The aim here is a density of 3.87 g/cm³ for Cs2SnCl6 (Fm-3m), to within 0.02 g/cm³, by adjusting the pressure. Each trial is a calculation with r2SCAN in VASP. It helps to keep in mind that the calculations cover just 0, 0.5, 1 and 2 GPa, and nothing beyond these settings.

The search opens at 1 GPa, with a result of 3.70 g/cm³. The value so far is too low. Since pressure raises the density, the next setting to try is 2 GPa, on the side this points to. It gives 3.88 g/cm³. That result lies within the tolerance, and the search ends here, after two runs. If we interpolate between the runs, the setting for exactly 3.87 g/cm³ comes out at about 1.944 GPa.